## Tuning Cs2SnI4BrCl (I4mm) to a chosen density by varying the biaxial strain in the (001) plane

For Cs2SnI4BrCl (I4mm), we look for the biaxial strain in the (001) plane at which the density comes to 4.231 g/cm³ within 0.010 g/cm³. All runs use r2SCAN and are done in GPAW 26.7.0. Runs can be done at -1.5, 0, +1.5 and +3 %, but not at any setting in between or beyond.

The search begins at +1.5 %, with a result of 4.285 g/cm³. The value we have is too high, and we know that stretching a crystal usually lowers its density. That points us to +3 %. This run gives 4.226 g/cm³. This result is close enough, so no further runs are needed.